**The hunt through crystals that contain indium for a given band gap**

One by one, 12 crystals that contain indium can be calculated with HSE03 in the unnamed plane-wave code. The question is which of them has a band gap of 1.248 eV, within 0.090 eV. Before these calculations, the crystal structures were relaxed with PBE.

The following table lists the known mean atomic mass of each candidate.

```
candidate,structure,mean atomic mass (u)
In4SbAs2P,Pmm2,95.2
Al3InSb4,R3m,85.4
In5BiSb4,I-4m2,127.0
AlGa2In2Sb5,R3m,100.5
ScGaInSb3,I4mm,99.1
ScAlIn2N4,P-42m,44.7
YAlIn2N4,I4/mmm,50.2
Ga3In3B2N8,Cm,43.0
YSc2In3N6,Cm,50.6
In2O3,Fdd2,55.5
Ga2In3As3N2,Cm,73.7
In2SbP,R3m,95.6
```

The search is guided by earlier results for crystals that contain indium, in which a higher mean atomic mass usually came with a smaller band gap.

For In2SbP, the first candidate, the result is 0.000 eV.

The value falls short, which calls for a lower mean atomic mass. Next comes YSc2In3N6, with 50.6 u, and it yields 2.284 eV.

If the last two results are joined by a straight line, the target falls at a mean atomic mass of roughly 71.0 u. Of the remaining crystals, Ga2In3As3N2 (73.7 u) is nearest, and it yields 0.000 eV.

A straight line through the last two results puts the target at a mean atomic mass of about 61.1 u. Of the crystals left, In2O3 comes nearest, at 55.5 u, and gives 1.664 eV.

Across four runs, the results and the guiding rule narrowed the likely mean atomic mass of the wanted crystal to between 55.5 u and 73.7 u. Yet the list of untried candidates holds none in that range. The search therefore closes with In2O3 as the closest result, at 1.664 eV.